You want to know which of 10 crystals that contain germanium comes to a Debye temperature of 502 K, give or take 20 K. I work through them one at a time with PBEsol in the unnamed code. From earlier calculations, the candidates have the following values of volume per atom.

| candidate | structure | volume per atom (Å³) |
|---|---|---|
| Nb5MnGe2 | P-4m2 | 15.710 |
| SiGeSn2O8 | C2 | 16.070 |
| WGeC2 | R3m | 12.390 |
| Mg2Ge2As3P | C2 | 23.895 |
| BaPdSiGe2 | I4mm | 20.434 |
| ZrGeO4 | I4_1/amd | 11.737 |
| Ge3Sn3Te3Se2S | Cm | 25.984 |
| ZrGe3O8 | Cmmm | 10.274 |
| TiWGe | I4mm | 15.179 |
| Mg4Si2GeSnN8 | P1 | 11.709 |

The choice follows a trend from earlier results for crystals that contain germanium: a larger volume per atom mostly comes with a lower Debye temperature.

1. TiWGe goes first, at 409 K.
2. Too low, so I move to a smaller volume per atom. WGeC2 has 12.390 Å³ and comes out at 448 K.
3. Since the result lies below the target, I pick ZrGe3O8, whose volume per atom is smaller at 10.274 Å³. It gives 673 K.
4. A linear estimate places the target at a volume per atom near 11.882 Å³. Among the remaining crystals, ZrGeO4 with 11.737 Å³ is closest. It gives 581 K.

After four runs, the search ends without a match. The results so far and the rule behind the search point to a crystal with a volume per atom between 11.737 Å³ and 12.390 Å³, but none of the untried candidates lies in that range. The closest value comes from WGeC2, at 448 K.